# Search over pressure for a target lattice parameter c in Si2GeSnO8 (Immm)

The task is to find the pressure at which the lattice parameter c of Si2GeSnO8 (Immm) reaches 6.3310 Å, within 0.0050 Å, using rigid-ion Morse calculations in LAMMPS. The available settings were limited to 0, 3, 6, 9 and 12 GPa.

At 0 GPa, the first run yields 6.3831 Å. It is known that pressure usually shortens the lattice parameters. With the current value too high, this points to 3 GPa, and the result there is 6.3571 Å. The last two runs, joined by a straight line, point to about 6.0 GPa. The run is made at 6 GPa, the nearest available setting, with a result of 6.3327 Å. Here the target of 6.3310 Å is met within the tolerance, after three runs in total.